Which of 12 crystals that contain tin has a maximum zone-centre phonon frequency without LO shift of 787.3 cm⁻¹, within 30.0 cm⁻¹? Candidates are calculated one by one, using PBEsol in VASP 6.6.1. The table below lists the mean nearest-neighbour distance of every candidate, as obtained in earlier calculations.

```
candidate             mean nearest-neighbour distance (Å)
Si7Sn (Amm2)                                         2.38
Na2InSn (F-43m)                                      3.22
NaSnSb (P4/nmm)                                      3.06
Li2AgSn (F-43m)                                      2.81
Si3SnO8 (P3)                                         1.64
Ta2GeSn (P3m1)                                       2.68
Si2SnC3 (P6_3mc)                                     1.92
CdSi2SnO6 (C2/c)                                     1.76
ScTaSn2O6 (Fm-3m)                                    2.16
YPdSn (half-Heusler)                                 2.84
SrHf2SnO6 (P4/mmm)                                   2.21
Sr2TiSnO6 (I4/m)                                     2.09
```

For crystals that contain tin, previous results indicate that the maximum zone-centre phonon frequency without LO shift is mostly lower where the mean nearest-neighbour distance is larger. The choice of the next candidate follows this trend.

Starting with Si7Sn, the maximum zone-centre phonon frequency without LO shift comes out at 486.8 cm⁻¹. This is below the target, so a crystal with a smaller mean nearest-neighbour distance was chosen next: Si2SnC3, whose mean nearest-neighbour distance is 1.92 Å. It gives 909.0 cm⁻¹. The last two results, joined by a straight line, point to a mean nearest-neighbour distance of about 2.05 Å. Sr2TiSnO6, with 2.09 Å, is the closest remaining candidate and gives 783.8 cm⁻¹. The result lies within tolerance of the target of 787.3 cm⁻¹, so the search closes with this crystal.